## Searching crystals of space group I4/mmm for a chosen density

Among 13 crystals of space group I4/mmm, which has a density of 4.6 g/cm³? We accept a deviation of 0.4 g/cm³. The density comes from optB88-vdW calculations in CP2K 2026.2, one candidate at a time.

The candidates and their known mean atomic mass are as follows.

| candidate | mean atomic mass (u) |
|---|---|
| HgCl | 118 |
| Pt2Rh | 164 |
| YC2 | 38 |
| Sr2MoO4 | 48 |
| Nb2Si2C3 | 40 |
| Nb2W2C3 | 84 |
| HfTi2CN2 | 52 |
| Sr2ZnN2 | 54 |
| Pt2Si | 139 |
| BaO2 | 56 |
| TaAl3 | 65 |
| CaPd2P2 | 63 |
| Hf2Au | 185 |

In crystals of space group I4/mmm, a higher mean atomic mass tends to come with a higher density. Earlier results show this, and it steers the next pick.

Starting with Sr2MoO4, we obtain 5.5 g/cm³. That is too high. So we take a crystal with a lower mean atomic mass: YC2, at 38 u. It gives 4.5 g/cm³. This is the crystal we looked for.